Search over pressure for a target band gap of H4CSN2 (P2_1/c)

Runs with vdW-DF3-opt1 in Quantum ESPRESSO were carried out on H4CSN2 (P2_1/c) to find the pressure that gives a band gap of 3.77 eV, within 0.08 eV. Prior to these calculations, all structures were relaxed with HSE06+D3. Calculations can be carried out only at the following settings: 0, 2, 4 and 8 GPa.

A first run was made at 0 GPa, giving 4.26 eV.

As the value from the first run, made at the edge of the available settings, was too high, only settings on one side are left to be considered. The run with 4 GPa gives 3.96 eV.

Drawing a straight line through the last two results gives about 6.5 GPa for the target. At 8 GPa, the nearest setting available, 3.55 eV was found.

No available setting meets the tolerance. The results for the neighbouring settings 4 GPa and 8 GPa enclose the target of 3.77 eV, and the closer of the two is obtained with 4 GPa, at 3.96 eV. Linear interpolation between them places the target at about 5.9 GPa.